Task: find which of 9 crystals of four elements has an effective hole mass of 1.44 mₑ within 0.05 mₑ, calculating the effective hole mass with LDA in SIESTA for one candidate at a time. The table lists the band gap of every candidate, as known from earlier calculations.

| candidate | band gap (eV) |
|---|---|
| Mg5CdSe4S2 (Cm) | 2.428 |
| ScAlGa2Se6 (R3) | 0.679 |
| AlGa2BAs4 (Pm) | 0.649 |
| Al3Ga3Sb4As2 (C222) | 0.628 |
| Mo4TeSe4S3 (Pm) | 0.578 |
| Sr3Ga2Cl2O5 (I4/mmm) | 1.994 |
| Cd6Te4SeS (Cm) | 0.319 |
| BeAlGaO4 (P2_1/m) | 3.626 |
| Y2ScInN4 (P2/m) | 0.638 |

Guide: for crystals of four elements, earlier results show a larger effective hole mass mostly where the band gap is larger. For AlGa2BAs4, tried first, the effective hole mass comes out at 0.16 mₑ. Below the target, so a larger band gap is needed: Sr3Ga2Cl2O5, at 1.994 eV, gives 1.47 mₑ. This matches 1.44 mₑ within the tolerance, so this crystal is the one looked for.